Calculations with PET-OMat-S in UPET determine at which biaxial strain in its plane the mean nearest-neighbour distance of SnSe (single layer) reaches 2.7127 Å, to within 0.0008 Å. Calculations are available only at -0.75, 0, +0.75 and +1.5 %.

The first run, at 0 %, gives 2.7235 Å.

This is too high, and a single run does not show which way to go. A second run at +1.5 % gives 2.7128 Å.

This is within the tolerance, so the search ends.